**Biaxial strain in the (0001) plane and the volume per atom of MoSeS (P-6m2): locating a target value**

Exercise: at which biaxial strain in the (0001) plane does the volume per atom of MoSeS (P-6m2) reach 18.95 Å³, within 0.06 Å³? We answer this with calculations using MACE-MPA-0+D3(BJ) in MACE 0.3.16. A calculation is possible at -2, -1, 0, +1 and +2 %, but at no other setting.

We start at -1 %. The result is 18.67 Å³.

We have a value that is too low. It is known that stretching a crystal usually gives it more volume. This points to +1 % as the next setting. That run gives 19.24 Å³.

Fit a straight line to the last two points. The target falls at about 0.0 %. So the next run is at 0 %. It gives 18.96 Å³.

Done. The setting 0 % gives 18.96 Å³, which meets the target of 18.95 Å³.

We now collect the runs in one table. They appear in the order in which they were made.

| strain (%) | volume per atom (Å³) |
|---|---|
| -1 | 18.67 |
| 1 | 19.24 |
| 0 | 18.96 |